For LiNbS3 (R3c), the biaxial strain in the (0001) plane is sought at which the band gap equals 0.98 eV, within 0.01 eV. Calculations with r2SCAN, carried out in the unnamed code, provide the answer. Only the settings -4.5, -3, -1.5 and 0 % are accessible to calculation.

The search begins at 0 %, where the value obtained is 1.08 eV. The next run uses -3 % and gives 0.98 eV. It was chosen because the first run, at a setting at one end of the range, had given a value that was too high, which left only settings on one side. At -3 % the result, 0.98 eV, is within the required tolerance. The search is complete after two runs.